**Screening crystals of three elements for mean nearest-neighbour distance**

Which of 14 crystals of three elements has a mean nearest-neighbour distance of 2.21 Å, within 0.04 Å? Candidates are calculated one after another with MACE-MPA-0 in MACE 0.3.16. Known values of mean atomic mass for all candidates are listed below.

| candidate | mean atomic mass (u) |
|---|---|
| Sc3InN4 (C2/m) | 38.21 |
| MgBe3O4 (Cm) | 14.42 |
| HfWC2 (R-3m) | 96.59 |
| AlSbO4 (P3_121) | 35.46 |
| LaScO3 (C2/c) | 46.37 |
| HfTiO4 (C2/m) | 48.39 |
| Fe2CoPt (Cmmm) | 91.43 |
| Hf3GeO8 (R3m) | 61.34 |
| Mn4Te3Se (P-6m2) | 85.19 |
| Si2Sn3Pb3 (P3m1) | 129.24 |
| Co2NiRu (Cmmm) | 69.41 |
| HoOs2Ge2 (I4/mmm) | 138.13 |
| VCrO3 (R-3) | 30.19 |
| GaInAs2 (R3m) | 83.60 |

Among crystals of three elements, a higher mean atomic mass has mostly gone with a larger mean nearest-neighbour distance in earlier results, and the search uses this to choose.

A first calculation, for Hf3GeO8, yields 1.86 Å.

The value is below the target. A candidate with a higher mean atomic mass, HfWC2 at 96.59 u, gives 2.22 Å.

With this result, the crystal sought has been found, and the search stops after two runs.